This section searches 12 crystals of two elements for an elastic constant C11 of 140.7 GPa within 5.0 GPa, calculating one candidate after another with PBEsol+D3 in SIESTA 5.4.2. Earlier calculations give the following values of volume per atom for the candidates.

```
candidate,structure,volume per atom (Å³)
Na2O,Pn-3m,20.5
KH,rock salt,21.6
MgI2,CdI2 type,33.2
GaN,zinc blende,11.4
CdO,zinc blende,16.2
MgO,zinc blende,12.1
ZnO,P4_2/mnm,12.1
MgTe,wurtzite,32.9
NaH,rock salt,13.3
MgBr2,CdI2 type,25.8
ZnS,wurtzite,18.7
InP,zinc blende,25.4
```

For crystals of two elements, earlier results indicate that the elastic constant C11 is mostly lower where the volume per atom is larger. The search uses this as a guide. The first run, on MgBr2, yields 68.0 GPa. Too low. Next: CdO, with a smaller volume per atom (16.2 Å³). Result: 120.8 GPa. The result falls short of the target. The next candidate has a smaller volume per atom: NaH (13.3 Å³), giving 48.0 GPa. Contrary to the guide, NaH moves the result away from the target. The volume per atom is therefore not the only factor, and the search goes on. Since the value lies below the target, GaN is chosen for its smaller volume per atom of 11.4 Å³. It yields 259.5 GPa. Too high. Next: MgO, with a larger volume per atom (12.1 Å³). Result: 138.2 GPa. With this result the crystal matches the target of 140.7 GPa within the tolerance, and the search stops.